Finding a crystal with a set longitudinal speed of sound among crystals of space group P-3m1

This search covers 11 crystals of space group P-3m1 and looks for a longitudinal speed of sound of 6.862 km/s within 0.100 km/s, using PBE as implemented in the unnamed plane-wave code for one candidate after another. For every candidate we already know the mean atomic mass. It is listed below.

```
candidate     mean atomic mass (u)
Mg2SnSe3                      67.4
HfMoN2                        75.6
ScAlCu2O4                     32.9
Sn3Te2S                      107.2
Mn2NiO3                       36.1
CsScMo2O8                     41.5
YSc2F9                        29.2
Mn2Pd                         72.1
AuPtSn2                      157.4
BaSr2MgGe2O8                  43.6
Ba2SrTi3O9                    43.3
```

For crystals of space group P-3m1, earlier results show a longitudinal speed of sound that is mostly lower where the mean atomic mass is higher. We let this guide which candidate to try. Our first calculation is for BaSr2MgGe2O8: 5.577 km/s. Too low. The next candidate is YSc2F9, with a lower mean atomic mass of 29.2 u, and it gives 6.985 km/s. From the two latest results, a straight line gives a mean atomic mass of roughly 30.5 u. Among those left, ScAlCu2O4 is nearest with 32.9 u, and its result is 6.875 km/s. The result lies within the tolerance, so this crystal is the one we wanted.